Question: which of 11 crystals that contain lanthanum has a Fermi velocity of 5.529 ×10⁵ m/s, within 0.200 ×10⁵ m/s? The Fermi velocity is calculated with r2SCAN in VASP, one candidate at a time. Earlier calculations give the mean nearest-neighbour distance of each candidate:

```
candidate,structure,mean nearest-neighbour distance (Å)
LaSc3,Fm-3m,3.303
LaB2,I4/mmm,1.933
LaCd,CsCl type,3.399
LaGa3,Cu3Au type,3.145
LaPt,Cmcm,3.044
LaGe2,I4/mmm,2.548
La3Al,Cu3Au type,3.527
LaN2,I4/mmm,1.697
LaS,rock salt,2.942
Li3La,Cu3Au type,3.395
LaSi2,I4/mmm,2.467
```

For crystals that contain lanthanum, earlier results indicate that the Fermi velocity is mostly lower where the mean nearest-neighbour distance is larger. The search uses this to decide which candidate to try.

Starting with Li3La gives a Fermi velocity of 1.285 ×10⁵ m/s. Too low. Next is a crystal with a smaller mean nearest-neighbour distance, LaB2 at 1.933 Å. Result: 5.580 ×10⁵ m/s. This is the one that was looked for, with the target of 5.529 ×10⁵ m/s met.